The question was at which pressure the volume per atom of BiFeO3 (R3c) reaches 11.736 Å³, within 0.040 Å³. We answered it with r2SCAN calculations in the unnamed plane-wave code. Runs were only possible at 0, 2.5, 5, 7.5 and 10 GPa.

A first run was made at 0 GPa and gave 12.453 Å³.

Because pressure lowers the volume per atom and the last result was too high, the next setting followed directly: 2.5 GPa. Its run gave 12.182 Å³.

A linear estimate from the last two runs gave about 6.6 GPa. At 7.5 GPa, the nearest available setting, the result was 11.750 Å³.

That result met the target of 11.736 Å³, and no further runs were made.